This section describes how I searched for the pressure at which the lattice parameter c of ScTaO4 (Cmc2_1) equals 5.2045 Å within 0.0080 Å, with calculations at the PBE level in CP2K. Only 0, 3, 6 and 12 GPa can be used as settings.

The first run, at 0 GPa, gives 5.2447 Å. I found the value to be too high. As pressure usually shortens the lattice parameters, the next setting to try was 6 GPa, and it gave 5.1584 Å. A linear estimate from the last two points gives about 2.8 GPa, so I chose the nearest available setting, 3 GPa. This yields 5.2011 Å. This is within the tolerance of the target, so I stopped the search here.